In this part I wanted to find out at which strain along [001] under uniaxial stress the band gap of WO3 (ReO3 type) reaches 0.60 eV, within 0.01 eV. To answer this I ran calculations with PBE in FLEUR MaX-R8.1. For the geometry of each crystal I used structures relaxed earlier with PBEsol. My calculations are limited to the settings -4.5, -3, -1.5 and 0 %.

At −4.5 %, where I began, the value came out as 0.57 eV. I began with the extreme setting, but the value it gave was too low. All remaining settings lay on one side of it. With −3 % I obtained 0.59 eV. That is close enough to the target of 0.60 eV, and the search ended after two runs.